We seek the pressure at which the minimum direct gap of Al3InAs2P2 (R3m) reaches 1.795 eV within 0.020 eV, using calculations with PBE+D3 in SIESTA. The accessible settings are limited to 0, 1, 2 and 4 GPa.

Starting at 0 GPa, the result is 1.675 eV. With the first run at an end of the range and its value too low, the remaining candidates all lie on one side. 1 GPa comes next and yields 1.762 eV. Continuing in the same direction to 2 GPa gives 1.841 eV, as the last step was not large enough. Between the neighbouring settings 1 GPa and 2 GPa the result passes the target of 1.795 eV, yet neither run is within tolerance. The nearest result is 1.762 eV, from 1 GPa. Interpolating linearly gives about 1.4 GPa for the target.